We look for the biaxial strain in the (001) plane at which the density of Sn (diamond) reaches 5.84 g/cm³, within 0.01 g/cm³, and answer this with PBEsol calculations in Quantum ESPRESSO 7.5. We restrict the search to -3, -2, -1 and 0 %, since the setup allows runs at these settings only.

We start at 0 % and get 5.66 g/cm³. The result so far is too low. Since stretching a crystal usually lowers its density, the search moves to -2 %, which gives 5.79 g/cm³. A straight line through the last two runs reaches the target at about -2.8 %. The nearest available setting is -3 %, and it gives 5.84 g/cm³. That meets the tolerance, and the search for 5.84 g/cm³ ends here.